**Finding the shear strain between [0001] and [1-100] that gives Pd3Bi2S2 (R-3m) a set mean nearest-neighbour distance**

We sought the shear strain between [0001] and [1-100] at which the mean nearest-neighbour distance of Pd3Bi2S2 (R-3m) reached 2.4953 Å to within 0.0004 Å, using PBEsol calculations in SIESTA. The search was limited to the settings for which runs were possible, namely 0, +1.2, +2.4 and +3.6 %.

The search began at 0 %, with a result of 2.5041 Å. Because the first run, at an extreme setting, already gave a value that was too high, the search could only move in one direction. +1.2 % came next and gave 2.5009 Å.

From a straight line through the last two points, the target lay at about +3.3 %. The run at +3.6 %, the nearest setting, gave 2.4953 Å. That result lay close enough to the target of 2.4953 Å, so no further runs were made.